The task is to find which of 15 crystals of two elements reaches a maximum zone-centre phonon frequency without LO shift of 123.3 cm⁻¹ ±10.0 cm⁻¹. Candidates are run one by one with PET-OMAD-S in UPET 0.3.1. Candidates and their known mean atomic mass:

| candidate | structure | mean atomic mass (u) |
|---|---|---|
| TaAs2 | C2/m | 110 |
| CuBr | wurtzite | 72 |
| SiGe5 | Imm2 | 65 |
| Sn3P4 | P6_3/m | 69 |
| SiSn | Imm2 | 73 |
| Si7Ge | P-43m | 34 |
| Ag3Au | Cu3Au type | 130 |
| BaO | zinc blende | 77 |
| NbN | WC type | 53 |
| Hg3Sn | C2/m | 180 |
| TaN | rock salt | 97 |
| HfSi | Pnma | 103 |
| BaPd2 | cubic Laves | 117 |
| Ba2Si | Pnma | 101 |
| CuAg2 | I4/mcm | 93 |

Earlier results for crystals of two elements show that a higher mean atomic mass mostly goes with a lower maximum zone-centre phonon frequency without LO shift, which guides the choice here.

NbN goes first and gives a maximum zone-centre phonon frequency without LO shift of 539.6 cm⁻¹.

Above the target. A higher mean atomic mass is tried with Hg3Sn (180 u), which gives 128.1 cm⁻¹.

This crystal fits, so the search stops.